We look for a crystal with a volume per atom of 18.761 Å³ within 0.600 Å³ among 9 crystals that contain indium. Each candidate gets its own PBE calculation in SIESTA. The mean atomic mass is known beforehand for every candidate, as the table shows.

```
candidate	structure	mean atomic mass (u)
In2Se3	R-3c	93.31
Al4Ga2InAs6P	Cm	60.19
Ga2In3SbN6	P3m1	57.48
In4SbAs2P	R3m	95.23
In4BAs4P	I4mm	80.08
Cs4In3TlI8	P-3m1	130.98
ZnIn2SnO4	P-3m1	59.72
Al3In2Sb2P3	Cm	64.70
In5AsN4	Imm2	70.50
```

We let earlier results guide the choice: for crystals that contain indium, the volume per atom is mostly larger where the mean atomic mass is higher.

In2Se3 comes first. Its volume per atom is 27.392 Å³. The result exceeds the target. Next comes In4BAs4P, whose mean atomic mass is lower at 80.08 u, and it yields 22.791 Å³. Fitting a straight line to the last two results places the target at a mean atomic mass of about 68.49 u. In5AsN4, at 70.50 u, is the closest of those left, and its result is 18.480 Å³. That matches the target 18.761 Å³ within the tolerance, and the search stops at this crystal after three runs.